A formation energy target and a screen of crystals of space group Imma

Which of these 15 crystals of space group Imma has a formation energy of -3.203 eV/atom, give or take 0.040 eV/atom? One candidate at a time, PBE+U calculations in VASP answer that. Here is the volume per atom for each candidate, taken from earlier calculations:

<table>
<tr><th>candidate</th><th>volume per atom (Å³)</th></tr>
<tr><td>RbCoRhF6</td><td>16.04</td></tr>
<tr><td>CsNiBF6</td><td>12.96</td></tr>
<tr><td>AlCo2O4</td><td>9.69</td></tr>
<tr><td>Li2FeHgF7</td><td>12.75</td></tr>
<tr><td>Na2GaFeF7</td><td>13.42</td></tr>
<tr><td>RbMgFeF6</td><td>15.77</td></tr>
<tr><td>LiVCoO4</td><td>10.40</td></tr>
<tr><td>CsVMnF6</td><td>17.58</td></tr>
<tr><td>RbGaFeF6</td><td>16.02</td></tr>
<tr><td>Gd2CrSbO7</td><td>12.77</td></tr>
<tr><td>RbMnAlF6</td><td>15.41</td></tr>
<tr><td>KNiPdF5</td><td>15.22</td></tr>
<tr><td>NaMnFeO4</td><td>11.60</td></tr>
<tr><td>Tl2Fe2F7</td><td>16.44</td></tr>
<tr><td>LiNiCuF4</td><td>11.72</td></tr>
</table>

Going by earlier results for crystals of space group Imma, those with a larger volume per atom mostly have a lower formation energy. This guides which one to try.

Starting with Tl2Fe2F7, the result is -2.445 eV/atom. That is too high, so a crystal with a larger volume per atom comes next: CsVMnF6, whose volume per atom is 17.58 Å³. It gives -3.170 eV/atom. This crystal matches -3.203 eV/atom within tolerance, which ends the search.